At which biaxial strain in the (001) plane does the mean nearest-neighbour distance of NiGe (Pnma) reach 2.3194 Å, to within 0.0009 Å? We answer this with r2SCAN calculations in VASP 6.6.1. Keep in mind that runs can be done only at -1, 0, +1 and +2 %.

The search begins with a run at 0 %, which gives 2.3239 Å. Because stretching a crystal usually moves its atoms apart, a value that is too high calls for −1 % next. This run gives 2.3189 Å. That is close enough to the target of 2.3194 Å, and the search stops. By interpolation, the setting for exactly 2.3194 Å is about −0.90 %.